### What biaxial strain in the (001) plane brings NbCo4Mo (F-43m) to the wanted mean nearest-neighbour distance

We look for the biaxial strain in the (001) plane that brings the mean nearest-neighbour distance of NbCo4Mo (F-43m) to 2.43 Å, allowing a deviation of 0.01 Å. Each run uses PBEsol in VASP 6.6.1. Runs are possible at -3.6, -2.4, -1.2 and 0 % and at no other setting.

At 0 %, the first calculation gives 2.46 Å. It is known that stretching a crystal usually moves its atoms apart. Since the value so far is too high, this points the search toward -1.2 %, and that setting gives 2.43 Å. That result is close enough to 2.43 Å, and the search stops after two runs.